Search over strain along [001] under uniaxial stress for a given minimum direct gap of RuOsAs4 (P2/m)

For RuOsAs4 (P2/m), the strain along [001] under uniaxial stress is varied until the minimum direct gap is within 0.004 eV of 1.207 eV. The runs use GLLB-SC in GPAW 26.7.0. Geometries come from a prior relaxation with PBE. Results can be obtained for -1.5, -0.75, 0, +0.75 and +1.5 %, and for no setting in between or beyond.

The first run, at 0 %, gives 1.182 eV. A second run at +0.75 % is needed to establish the direction, since the first value is too low. It gives 1.158 eV.

The last two runs define a straight line that meets the target at about -0.78 %. Running at the nearest available setting, -0.75 %, gives 1.208 eV. With this result the target of 1.207 eV is met within the tolerance, after three runs in total.

The table below lists all runs described above in the order they were performed.

| strain (%) | minimum direct gap (eV) |
|---|---|
| 0 | 1.182 |
| 0.75 | 1.158 |
| -0.75 | 1.208 |